On the choice of strain along [110] under uniaxial stress that gives BaZr2PbO6 (P4/mmm) a desired mean nearest-neighbour distance

This section follows a search for the strain along [110] under uniaxial stress that gives BaZr2PbO6 (P4/mmm) a mean nearest-neighbour distance of 2.216 Å, within 0.002 Å, the mean nearest-neighbour distance being calculated with PET-OMAD-S in UPET. It should be kept in mind that the available settings are restricted to -4.5, -3, -1.5 and 0 %, and no calculation can be performed between or beyond them.

At 0 %, the starting point, the result is 2.248 Å.

It is known that stretching a crystal usually moves its atoms apart. With the current value too high, this fixes the side on which the search must continue, and the run with -1.5 % returned 2.238 Å.

The last two runs, joined by a straight line, suggest that the target is reached at about -4.8 %. We therefore take -4.5 %, the nearest setting, and obtain 2.215 Å.

This lies within the tolerance, and the search ends here.